## Finding the pressure that gives Ba2LaRuO6 (P-1) a chosen maximum zone-centre phonon frequency without LO shift

For Ba2LaRuO6 (P-1), I searched for the pressure that gives a maximum zone-centre phonon frequency without LO shift of 766 cm⁻¹ within 4 cm⁻¹, using calculations with r2SCAN in the unnamed plane-wave code. Only 0, 4, 8 and 16 GPa could be used as settings in my runs.

For a starting point I chose 0 GPa. This gave 739 cm⁻¹. The starting setting was already at the limit of the range, and the value was too low, so only one direction was left to search. The run with 8 GPa gave 788 cm⁻¹. A linear estimate from the last two runs put the target at about 4.4 GPa. I could not use that value exactly, so I ran 4 GPa instead and obtained 765 cm⁻¹. The result is within the tolerance, which ended the search after three runs.